WSeS (R3m): finding the pressure that gives a target volume per atom

This study searches for the pressure that brings the volume per atom of WSeS (R3m) to 18.472 Å³, to within 0.050 Å³, using vdW-DF-cx calculations in Quantum ESPRESSO. Only the settings 0, 1, 2 and 3 GPa were available for the runs.

At 0 GPa, the first calculation gives a value of 18.843 Å³. At this point the result is too high. It is known that pressure lowers the volume per atom. This points the search toward 2 GPa, where the value is 18.135 Å³.

A linear estimate from the last two results places the target near 1.0 GPa, so the next run is at 1 GPa, the closest available setting. It yields 18.446 Å³. Since this falls within the tolerance, the search is finished.